Search over pressure for a set minimum direct gap in Mg2Pb (antifluorite)

This search looks for the pressure giving Mg2Pb (antifluorite) a minimum direct gap of 1.10 eV, with a tolerance of 0.03 eV. Each run is an r2SCAN calculation in VASP 6.6.1. We can run at 0, 2, 4 and 6 GPa and at no other settings.

The first run, at 0 GPa, gives 0.66 eV.

As the opening run used the end-most setting and the result was too low, the search can only go one way from here. 4 GPa gave 1.11 eV.

This meets the target of 1.10 eV to within the tolerance, and the search ends.